For BaZrO3 (cubic perovskite), we search for the biaxial strain in the (110) plane that gives a volume per atom of 14.475 Å³ within 0.040 Å³, calculating each setting with PET-MAD-S 1.6+D3(BJ) in UPET 0.3.1. Keep in mind that calculations are available only at -1.2, 0, +1.2 and +2.4 %, so the answer has to be one of these settings.

At 0 %, the first calculation yields 14.717 Å³. So far the result is too high. Recall that stretching a crystal usually gives it more volume. Following that, we try -1.2 % next and obtain 14.479 Å³. The result lies within the tolerance, and we are done.